The aim of this part of the work was to locate the biaxial strain in the (0001) plane for which the band gap of W4Se5S3 (P3m1) equals 0.58 eV within a tolerance of 0.03 eV. The calculations were carried out with r2SCAN+D3(BJ) in GPAW 26.7.0. Since runs are possible only at -2, -1, 0, +1 and +2 %, the answer is restricted to these values.

An initial calculation at 0 % yields 0.77 eV.

The result lies above the target. Because one run alone does not indicate the direction of change, we carried out a second calculation at -2 %, which yields 1.06 eV.

Drawing a straight line through the last two points suggests that the target is reached at roughly +1.3 %. At the nearest available setting, +1 %, the calculation yields 0.57 eV.

This value lies within the tolerance, so the search was complete after three runs.